At which biaxial strain in the (0001) plane does the Young's modulus of ZnSiN2 (R-3m) come to 311 GPa, within 3 GPa? I answered this with PBEsol calculations in Quantum ESPRESSO 7.5. The available settings are -1.6, -0.8, 0, +0.8 and +1.6 %. No runs are possible between or beyond these values.

My first run was at 0 %. It gave 326 GPa.

The result lies above the target, but one run says nothing about the direction, so I added a run at -1.6 %. That gave 357 GPa.

A linear estimate from the last two runs points to about +0.77 %. I used +0.8 %, the closest available setting, and it gave 313 GPa.

Since this lies within the tolerance, no further runs were needed. The search took three runs in total.

For reference, here are all of these runs in the order they were carried out.

```
strain (%)	Young's modulus (GPa)
0	326
-1.6	357
0.8	313
```